For Li2W2O7 (P-1), the biaxial strain in the (001) plane is varied until the density equals 5.971 g/cm³ within 0.010 g/cm³. Each run is a PBEsol calculation in Quantum ESPRESSO. Only the settings -2, -1, 0, +1 and +2 % can be run.

The first run, at 0 %, gives 6.033 g/cm³. Stretching a crystal usually lowers its density. With the value too high, this points to +2 % as the next setting. Result: 5.913 g/cm³. Drawing a straight line through the last two points puts the target near +1.0 %. The run at +1 %, the closest available setting, gives 5.972 g/cm³. This satisfies the tolerance, so no further runs are needed. Total: three runs.